Selecting among crystals that contain barium by effective electron mass

Calculations with VASP at the TASK level are applied to 9 crystals that contain barium, one at a time, to find a crystal whose effective electron mass is 0.91 mₑ within 0.02 mₑ. The geometries entering these calculations stem from an earlier relaxation with r2SCAN.

As a starting point, the band gap of every candidate is available from earlier calculations, and these values are given in the following table.

```
candidate     structure  band gap (eV)
BaSrGe     half-Heusler            0.8
BaZrAl2O6        P4/mmm            2.6
BaTiAl2O6        P4/mmm            0.7
BaSrSi     half-Heusler            0.9
BaSrSn     half-Heusler            1.0
BaCaW2S8            I-4            1.9
BaGaBO4            Pnma            5.8
BaHfAl2O6        P4/mmm            3.1
Ba2CuO2F           R-3m            3.2
```

The choice of candidates was guided by earlier results for crystals that contain barium, in which a larger band gap is mostly accompanied by a smaller effective electron mass. The first calculation, for BaZrAl2O6, returns 0.73 mₑ. The value lies below the target, which points to a candidate whose band gap is smaller. For BaSrSn, with 1.0 eV, the result is 0.83 mₑ. Because the last value is too low, BaSrGe is chosen next for its smaller band gap of 0.8 eV, yielding 0.92 mₑ. As this result meets the target within the tolerance, this crystal is the one being looked for, and the search was complete after three runs.